Finding a crystal with a set band gap among films that contain gallium

Which of 15 films that contain gallium has a band gap of 1.43 eV, within 0.08 eV? The band gap is calculated with r2SCAN in the unnamed code, one candidate at a time. Earlier calculations give the following mean nearest-neighbour distances for the candidates.

```
candidate             crystal structure                     film  mean nearest-neighbour distance (Å)
Ga5AsP3N(100)                      Imm2                    7.5 Å                               2.2196
Ga2SbAs(11-20)                     P3m1                   10.6 Å                               2.4859
AgGaS2(110)                           –    8 Å, S at the surface                               2.3001
Al3GaP2N2(11-20)                   P3m1                    3.5 Å                               1.9748
AlGaIn2P4(010)                       Cm                    8.0 Å                               2.3895
Al4GaAsP4(11-20)                    R3m                    3.9 Å                               2.2958
AlGa2As3(100)                      Imm2                    4.0 Å                               2.3854
Al2Ga2GeO8(001)                    C2/m                    7.6 Å                               1.8107
Ga10Hg5Te4Se6(010)                    –   9 Å, Te at the surface                               2.6112
AlGa2AsP2(11-20)                   P3m1                    5.9 Å                               2.3540
Ga4CdBi4S(010)                      R3m                    6.6 Å                               2.6295
Sc3GaN4(100)                     I4/mmm                    4.5 Å                               2.1021
GaSb(11-20)                    wurtzite                    8.5 Å                               2.6291
Al5Ga5In5Sb6As9(010)                  –  10 Å, Sb at the surface                               2.5200
GaIn3Te4(100)                     I-42m                   12.4 Å                               2.8752
```

Guide for the choice: in earlier results for films that contain gallium, the band gap was mostly smaller where the mean nearest-neighbour distance was larger. GaIn3Te4(100) comes first and gives 0.50 eV. Too low, so next comes a crystal with a smaller mean nearest-neighbour distance: Al5Ga5In5Sb6As9(010), at 2.5200 Å. It gives 0.55 eV. The result is below the target. We move to a smaller mean nearest-neighbour distance and take Ga5AsP3N(100) (2.2196 Å), which gives 0.77 eV. Since that is too low, Al3GaP2N2(11-20), with a smaller mean nearest-neighbour distance of 1.9748 Å, is next. Result: 3.05 eV. The linear estimate is a mean nearest-neighbour distance of about 2.1487 Å. Of the remaining candidates, Sc3GaN4(100) comes closest with 2.1021 Å, and it gives 1.67 eV. Outcome after five runs: no hit. The expected range for the mean nearest-neighbour distance is 2.1021 Å to 2.2196 Å, and no candidate left untried lies in it. The value for Sc3GaN4(100) came closest, at 1.67 eV.